A target minimum direct gap among crystals that contain sulfur

This search covers 11 crystals that contain sulfur. The goal is a minimum direct gap of 1.501 eV, within 0.040 eV. Each candidate is calculated in turn with G0W0@PBE in VASP. The crystal structures were relaxed with PBE+D3(BJ) before these calculations.

For every candidate, the mean atomic mass is already available. The list follows.

| candidate | structure | mean atomic mass (u) |
|---|---|---|
| Mo2SeS3 | P2_1/m | 61 |
| Ga2SeS | P-3m1 | 63 |
| WSeS | Pm | 98 |
| ZrPtSe2S2 | Pm | 85 |
| Hf4SeS7 | P3m1 | 85 |
| In2SeS | P2_1/m | 85 |
| SiS2 | P2_1/c | 31 |
| GaInS2 | P-3m1 | 62 |
| As2Te2S | R3m | 87 |
| HfPtSe2S2 | P-3m1 | 99 |
| W3MoSe6S2 | Pm | 99 |

Among crystals that contain sulfur, a higher mean atomic mass usually goes with a smaller minimum direct gap. The search uses this to pick the next candidate.

1. The search starts with In2SeS. The result is 1.734 eV.
2. The value is too high. The next crystal, WSeS, has a higher mean atomic mass of 98 u. The result is 1.559 eV.
3. This lies above the target. Next is HfPtSe2S2, whose mean atomic mass is higher, at 99 u. Its result is 1.478 eV.

This crystal is the one that was searched for.